We want to find the pressure at which AlIn2Sb2As (P3m1) has a volume per atom of 29.82 Å³, with a tolerance of 0.10 Å³. To do this, we run SevenNet-l3i5+D3(BJ) calculations in SevenNet 0.13.0 at several settings. The available settings are 0, 2, 4 and 6 GPa. Any answer therefore has to be one of these values.

To start, we try 0 GPa, which gives 30.87 Å³.

The result so far is too high. Since pressure lowers the volume per atom, the next setting should lie on the side that corrects this, so we ran 2 GPa, which gave 29.76 Å³. That is close enough to the target of 29.82 Å³, and no further runs were needed. In total the search took two runs.